### Finding the share of As replaced by P at which AlAs (wurtzite) has a desired lattice parameter a

To establish the share of As replaced by P at which the lattice parameter a of AlAs (wurtzite) equaled 3.8983 Å to within 0.0070 Å, a series of PBEsol calculations was run in VASP. Only the settings 0, 25, 50, 75 and 100 % were available for the calculations.

The starting point was 50 %, with a result of 3.9342 Å. The first value was too high. To find the direction of change, a run at 75 % was added, yielding 3.8976 Å. With this value within the tolerance, the search ended.